Calculations with PET-MAD-S 1.6 in UPET are used to find at which strain along [111] under uniaxial stress the density of BAs (zinc blende) comes to 5.094 g/cm³, within 0.008 g/cm³. Runs could be performed at 0, +1.2, +2.4 and +3.6 % and at no other settings.

To begin with, a run at 0 % gives 5.199 g/cm³. Here the value was too high, and stretching a crystal usually lowers its density. The next setting chosen on that basis was +2.4 %, giving 5.098 g/cm³. The result falls within the tolerance, which concluded the search.